The task is to find which of 12 crystals that contain silicon has a minimum direct gap of 2.21 eV, within 0.20 eV. The minimum direct gap is calculated for one candidate at a time, with WC in SIESTA 5.4.2. Each candidate has already had its mean nearest-neighbour distance calculated, and these earlier results are summarised below.

| candidate | structure | mean nearest-neighbour distance (Å) |
|---|---|---|
| ZrHfSi2O8 | I-4m2 | 1.72 |
| SiO2 | Ima2 | 1.63 |
| Hf2SiGeO8 | I-4 | 1.80 |
| ZnAu2SiS4 | I-4 | 2.26 |
| ZrSi3O8 | R3m | 1.65 |
| Si3SnO8 | C2/m | 1.82 |
| ZnSiO3 | R-3 | 1.82 |
| Si9Ge | R3m | 2.37 |
| TiSiO4 | P-3m1 | 1.69 |
| Ca3SiS | P3m1 | 2.88 |
| Si5GeN8 | F-43m | 1.85 |
| CdSiO3 | R32 | 1.90 |

Among crystals that contain silicon, a larger mean nearest-neighbour distance has mostly gone together with a smaller minimum direct gap in earlier results. This trend, which we apply only within crystals that contain silicon, guides our choice.

1. The first candidate is ZnAu2SiS4, whose minimum direct gap comes out at 0.79 eV.
2. Since the result is below the target, we turn to a crystal with a smaller mean nearest-neighbour distance, namely CdSiO3 (1.90 Å). It gives 2.10 eV.

The search is thus finished after two runs, since this crystal is the one we set out to find.